# Finding the pressure that gives SrTiSi2 (Pmc2_1) the wanted lattice parameter b

Task: find the pressure at which the lattice parameter b of SrTiSi2 (Pmc2_1) reaches 6.3349 Å, within 0.0300 Å. We answer this with PET-OMAD-S calculations in UPET. You can run the calculation at 0, 2, 4 and 8 GPa, but at no other setting.

The search starts at 0 GPa, with a result of 6.5749 Å. So far the result is too high. We use a known fact here: pressure usually shortens the lattice parameters. This points to 2 GPa, which gives 6.4727 Å. We draw a straight line through the last two results. It meets the target at about 4.7 GPa. We run at 4 GPa, the closest setting we have, and get 6.3271 Å. That meets the target of 6.3349 Å. No more runs are needed.

All runs are collected in the following table, in the order in which they were made.

| pressure (GPa) | b (Å) |
|---|---|
| 0 | 6.5749 |
| 2 | 6.4727 |
| 4 | 6.3271 |